Which of the crystals of three elements has the wanted degree of spin polarisation near the Fermi level

The question here is which of 8 crystals of three elements has a degree of spin polarisation near the Fermi level of 101.89 %, within 4.00 %. The degree of spin polarisation near the Fermi level is calculated with PBE+U in VASP, one candidate at a time. The atomic positions and cell shapes were taken from a prior relaxation with PBEsol.

For all candidates the mean atomic mass is already known. It is listed here.

| candidate | structure | mean atomic mass (u) |
|---|---|---|
| CaCoO2 | P4/mmm | 33 |
| Cr2SeO | R-3m | 50 |
| Fe2SeO | R-3m | 52 |
| Mn2SeO | R-3m | 51 |
| TiVO4 | Cmmm | 27 |
| HoOs2Sn2 | I4/mmm | 157 |
| TiIn3O6 | R3 | 49 |
| CaFeO2 | P4/mmm | 32 |

For crystals of three elements, earlier results suggest that a higher mean atomic mass usually comes with a lower degree of spin polarisation near the Fermi level, and the search follows this.

The first candidate is HoOs2Sn2, whose degree of spin polarisation near the Fermi level comes out at 2.36 %. The value lies below the target. The next candidate, Mn2SeO, has a lower mean atomic mass of 51 u and yields 2.53 %. Since the value falls short of the target, TiVO4 was taken next because of its lower mean atomic mass of 27 u. The result is 100.00 %. So this is the crystal that was looked for, and no further candidates need to be checked.